## Search over strain along [100] under uniaxial stress for the uniaxial stress of InAlN2 (Cm)

The strain along [100] under uniaxial stress at which InAlN2 (Cm) has a uniaxial stress of 3.302 GPa (tolerance 0.600 GPa) is determined from a series of MACE-MPA-0+D3(BJ) calculations with MACE. Calculations are available only at -3, -1.5, +1.5 and +3 %.

Starting at +3 %, the value obtained is 5.948 GPa. It is known that more stretching needs more tensile stress. As the value so far is too high, the search continued with -1.5 %. The result was -3.167 GPa. A straight line through the last two runs reaches the target at about +1.7 %. The nearest available setting is +1.5 %, which gives 3.062 GPa. The deviation from the target 3.302 GPa is within the tolerance, so the search stops here.